### Exercise: screening crystals that contain carbon for a target transverse speed of sound

Exercise: search 10 crystals that contain carbon for a transverse speed of sound of 3.936 km/s. The tolerance is 0.080 km/s. We calculate one candidate at a time with PBE in CP2K 2026.2. Earlier calculations give the volume per atom of each candidate. The table below lists these values.

```json
[
  {"candidate": "TaGaC2 (R3m)", "volume per atom (Å³)": 13.64},
  {"candidate": "Ta3WC4 (Pm-3m)", "volume per atom (Å³)": 10.90},
  {"candidate": "Ge3C (R3m)", "volume per atom (Å³)": 18.04},
  {"candidate": "TaC (zinc blende)", "volume per atom (Å³)": 13.95},
  {"candidate": "Ge5C3 (P-43m)", "volume per atom (Å³)": 14.97},
  {"candidate": "SiSnC2 (P3m1)", "volume per atom (Å³)": 13.50},
  {"candidate": "Hf2CN (P4/mmm)", "volume per atom (Å³)": 12.02},
  {"candidate": "LaYB4C4 (P4/m)", "volume per atom (Å³)": 11.02},
  {"candidate": "SiC (wurtzite)", "volume per atom (Å³)": 10.47},
  {"candidate": "HfNbC2 (P4/mmm)", "volume per atom (Å³)": 11.88}
]
```

Earlier results give us a guide for crystals that contain carbon. In them, the volume per atom and the transverse speed of sound mostly move in opposite directions. So a larger volume per atom points to a lower transverse speed of sound.

1. Step 1: calculate TaC. The result is 2.715 km/s.
2. This is too low. So we choose a crystal with a smaller volume per atom: Hf2CN, with 12.02 Å³. It gives 3.860 km/s.

The tolerance is met. We have found the crystal after two runs.